A series of PBEsol calculations in VASP 6.6.1 was undertaken to establish the biaxial strain in the (010) plane at which the volume per atom of La2AlGa3Ni2 (Amm2) lies within 0.080 Å³ of 19.826 Å³. The runs are restricted to -3, -1.5, 0, +1.5 and +3 %, and no other settings are available.

The initial run was made at 0 % and produced 19.388 Å³. The value obtained so far is too low. Since stretching a crystal usually gives it more volume, the next run was made at +3 %, which gives 20.186 Å³. A straight line through the last two runs reaches the target at about +1.6 %. The nearest available setting is +1.5 %, which gave 19.802 Å³. The search is therefore complete, having required three runs in total.